The question is which pressure brings the volume per atom of V (bcc) to 12.35 Å³, within 0.04 Å³. Calculations with LDA in VASP answer it. The set of possible settings is limited to 0, 4, 8, 12 and 16 GPa.

At 0 GPa, the first result is 12.60 Å³. The value so far is too high. It is known that pressure lowers the volume per atom. This points to 4 GPa. The run there gave 12.36 Å³. The result lies within the tolerance. No further runs are needed.